Using UPET with PET-OMAD-S, we search for the share of Ru replaced by Ni at which the volume per atom of GaRu (CsCl type) equals 11.9 Å³ to within 0.1 Å³. Keep in mind that runs are possible at 0, 33.3, 66.7 and 100 % and at no other settings.

The first run, at 33.3 %, gives 12.9 Å³. That lies above the target. To see which direction helps, we add a run at 66.7 %, and obtain 12.4 Å³. The last step went the right way but not far enough, so we go further, to 100 %. This gives 11.9 Å³. That lies close enough to the target of 11.9 Å³, and the search is complete after three runs.